# Setting biaxial strain in the (001) plane to obtain a target strain normal to the plane for AlIn6Sb3As4 (Imm2)

This search looked for the biaxial strain in the (001) plane that brought the strain normal to the plane of AlIn6Sb3As4 (Imm2) to -0.51 %, with a tolerance of 0.10 %, using PBE+D3(BJ) in CP2K 2026.2. The workflow allowed runs at -1, -0.5, +0.5 and +1 % and at no other settings.

The search began at -1 %, which gave 1.12 %. Because a crystal that is stretched in a plane usually gets thinner across it, a result that was too high indicated which side to search next. The workflow ran +0.5 % and obtained -0.57 %. With the result within the tolerance around the target of -0.51 %, the search was complete after two runs.